For V3Sn (P6_3/mmc), the volume per atom depends on pressure. Which value gives 14.48 Å³, within 0.03 Å³? LDA calculations in CP2K 2026.2 decide. The choice of settings is fixed. Calculations can be done at 0, 2, 4 and 8 GPa, and at no other values.

The first run, at 0 GPa, gives 14.65 Å³.
We know that pressure lowers the volume per atom. The current value is too high. This points to 4 GPa as the next setting. The result is 14.30 Å³.
The linear estimate from the last two runs is 1.9 GPa. Nearest to that is 2 GPa, which gives 14.47 Å³.
The result matches 14.48 Å³ within the tolerance. We stop here.

For reference, every run is listed below in sequence.

| pressure (GPa) | volume per atom (Å³) |
|---|---|
| 0 | 14.65 |
| 4 | 14.30 |
| 2 | 14.47 |